We want an effective hole mass of 2.040 mₑ for ZrTiO4 (I4_1md), within 0.010 mₑ. The setting to change is the pressure. All runs are PBEsol calculations in VASP 6.6.1. The available settings are 0, 3, 6, 9 and 12 GPa. Runs at any other setting are not possible.

We begin with 9 GPa and obtain 1.921 mₑ. This is too low. One run does not show which way to go, so we try 6 GPa. It gives 1.974 mₑ. A linear estimate puts the target at about 2.3 GPa. We choose the nearest setting, 3 GPa. The run gives 2.041 mₑ. It is within the tolerance. So three runs were enough to reach the target.

The runs are summed up in the table that follows. They appear in the order in which they were made.

```
pressure (GPa)  hole mass (mₑ)
9                        1.921
6                        1.974
3                        2.041
```